**Crystals that contain hydrogen screened for a target effective electron mass**

The question addressed here is which of 8 crystals that contain hydrogen reaches an effective electron mass of 0.26 mₑ, with a tolerance of 0.01 mₑ. It is answered by calculating the effective electron mass with rev-vdW-DF2 in CP2K 2026.2, candidate by candidate.

The following table lists the minimum direct gap of the candidates, taken from previous calculations.

```
candidate  structure  minimum direct gap (eV)
BaAlSiH         P3m1                     1.18
SrAlGeH         P3m1                     1.35
GeH3F         P2_1/c                     5.41
LiAuH2S2          Pm                     0.69
Sr2H2BrCl       P4mm                     3.94
PbH3F           Pnma                     4.17
CaAlSiH         P3m1                     1.25
RbAuH2S2          Pm                     1.00
```

Among crystals that contain hydrogen, earlier results indicate that a larger minimum direct gap mostly goes with a larger effective electron mass. The choice of candidates follows this trend.

For the first candidate, CaAlSiH, the calculation yields 0.35 mₑ.

Too high, so RbAuH2S2 is tried next, with a smaller minimum direct gap of 1.00 eV. Its result is 0.24 mₑ.

With the value too low, BaAlSiH is chosen next for its larger minimum direct gap of 1.18 eV. The calculation returns 0.30 mₑ.

After three runs, the search is closed without a result. The rule used to select candidates, taken together with the values already computed, places the required minimum direct gap between 1.00 eV and 1.18 eV. No untried candidate lies in this range. Of the crystals examined, RbAuH2S2 came nearest, with 0.24 mₑ.